A worked search: the maximum zone-centre phonon frequency without LO shift of crystals that contain gallium

In this example we had 16 crystals that contain gallium and wanted to find one with a maximum zone-centre phonon frequency without LO shift of 284 cm⁻¹, within 20 cm⁻¹. We calculated the maximum zone-centre phonon frequency without LO shift with PET-OMat-S in UPET, one candidate at a time.

For each candidate, the mean nearest-neighbour distance was available from earlier calculations, and we gathered these values into the table below.

<table>
<tr><th>candidate</th><th>structure</th><th>mean nearest-neighbour distance (Å)</th></tr>
<tr><td>GaCuS2</td><td>P4/mmm</td><td>2.494</td></tr>
<tr><td>Al3Ga3P2N4</td><td>Cm</td><td>2.012</td></tr>
<tr><td>GaAu3</td><td>Cu3Au type</td><td>2.928</td></tr>
<tr><td>GaInAsN</td><td>Cm</td><td>2.189</td></tr>
<tr><td>Mn2GaTlCo4</td><td>R-3m</td><td>2.436</td></tr>
<tr><td>Ga2PbTe4</td><td>Cccm</td><td>2.777</td></tr>
<tr><td>GaNiCu</td><td>P3m1</td><td>2.493</td></tr>
<tr><td>MnGaCuPt</td><td>F-43m</td><td>2.638</td></tr>
<tr><td>Al3Ga3AsP5</td><td>P1</td><td>2.389</td></tr>
<tr><td>BaGa4Ag3</td><td>P4/mmm</td><td>2.820</td></tr>
<tr><td>Ga2TeS</td><td>R-3m</td><td>2.768</td></tr>
<tr><td>TiGa5Fe2</td><td>I4/mmm</td><td>2.612</td></tr>
<tr><td>AlGa4Sb5</td><td>I-4</td><td>2.692</td></tr>
<tr><td>Sc4GaN5</td><td>R-3m</td><td>2.230</td></tr>
<tr><td>La2GaNiSb4</td><td>P-4m2</td><td>2.991</td></tr>
<tr><td>Ga3InBi2N6</td><td>P31m</td><td>2.065</td></tr>
</table>

Our choice was guided by earlier results for crystals that contain gallium. In those, a larger mean nearest-neighbour distance had mostly come with a lower maximum zone-centre phonon frequency without LO shift.

As the first candidate we took MnGaCuPt. The result was 206 cm⁻¹.

Too low. We moved to a crystal with a smaller mean nearest-neighbour distance and chose GaCuS2, at 2.494 Å. Its result was 279 cm⁻¹.

This crystal met the target of 284 cm⁻¹ within the tolerance, so we stopped.